Calculations with SevenNet-0 in SevenNet were used to find the pressure at which W3Si5Ge (Fmm2) has a density of 10.449 g/cm³, within 0.020 g/cm³. Calculations are restricted to the settings 0, 2.5, 5, 7.5 and 10 GPa, and no others can be run.

The search was started at 0 GPa, where 10.091 g/cm³ was obtained. Because the result so far was too low and pressure raises the density, 5 GPa was chosen next. It gave 10.342 g/cm³.

From a straight line through the last two runs, the target is expected at about 7.1 GPa. The closest available setting is 7.5 GPa, and it gave 10.458 g/cm³. This agrees with the target of 10.449 g/cm³ within the tolerance. In total, three runs were made.